The density of crystals of space group Cm that contain arsenic and the choice of a candidate

Which of 12 crystals of space group Cm that contain arsenic has a density of 5.05 g/cm³, within 0.20 g/cm³? The density is calculated with PBEsol in GPAW 26.7.0, one candidate at a time.

The mean atomic mass is already known for each candidate and is listed below.

```
candidate	mean atomic mass (u)
TaNb3As2N2	80
Al6Sb3AsP2	55
Al2B3As2P3	33
AlBSbAs	59
Ga2InSb2As	95
Ta3NbAs4P4	88
B2SbAs	55
MgIn2As	82
TaNb3AsP3	78
Al4SbAs3	57
TaAsP	96
Al5As3P2	42
```

Previous calculations on crystals of space group Cm that contain arsenic show a tendency for the density to be higher when the mean atomic mass is higher, and this informs the selection.

The calculation for Al6Sb3AsP2, the first candidate, gives a density of 3.67 g/cm³.

The result falls short of the target, so the search turns to a higher mean atomic mass. With Al4SbAs3, whose mean atomic mass is 57 u, the value is 3.87 g/cm³.

The value lies below the target. The next candidate has a higher mean atomic mass: AlBSbAs, at 59 u, which gives 4.73 g/cm³.

As the value is below the target, TaNb3AsP3 is tried next, having a higher mean atomic mass (78 u). It yields 8.18 g/cm³.

The search ends here without a match. On the results so far and the rule guiding the search, the sought crystal should have a mean atomic mass between 59 u and 78 u, but none of the untried candidates falls in that range. The nearest result was that of AlBSbAs, at 4.73 g/cm³.